For TaAgO3 (R-3c), the question is at which strain along [0001] under uniaxial stress the volume per atom reaches 11.650 Å³, within 0.005 Å³. Calculations with LDA in SIESTA answer it one run at a time. Only the following settings can be computed: -1.5, -0.75, 0, +0.75 and +1.5 %.

We begin at −0.75 %, which gives 11.620 Å³. It is known that stretching a crystal usually gives it more volume. Because the result obtained so far is too low, the next run uses +0.75 %, and it yields 11.672 Å³. A linear estimate from the last two runs puts the target near +0.12 %. The nearest setting we can use is 0 %, and it yields 11.647 Å³. This result is within the tolerance, which brings the search to an end.